Selecting from crystals of the Cu3Au type that contain palladium by minimum optical phonon frequency

The task is to find, among 12 crystals of the Cu3Au type that contain palladium, the one with a minimum optical phonon frequency of 133.0 cm⁻¹ within 2.0 cm⁻¹. Calculations with PET-OMat-S in UPET 0.3.1 treat the candidates one by one. For every candidate, the mean atomic mass is already known and appears in the table.

| candidate | mean atomic mass (u) |
|---|---|
| AlPd3 | 86.6 |
| FePd3 | 93.8 |
| V3Pd | 64.8 |
| LuPd3 | 123.6 |
| ScPd3 | 91.1 |
| PdPt3 | 172.9 |
| TiPd3 | 91.8 |
| Cu3Pd | 74.3 |
| Fe3Pd | 68.5 |
| PdRu3 | 102.4 |
| Co3Pd | 70.8 |
| TaPd3 | 125.1 |

Among crystals of the Cu3Au type that contain palladium, a higher mean atomic mass mostly goes with a lower minimum optical phonon frequency, according to earlier results. The search uses this to choose candidates.

The search starts with AlPd3, whose minimum optical phonon frequency comes out at 113.2 cm⁻¹.

That is too low, so the next candidate has a lower mean atomic mass: Fe3Pd, with a mean atomic mass of 68.5 u. It gives 132.0 cm⁻¹.

This crystal is the one the search looks for, so the search stops here.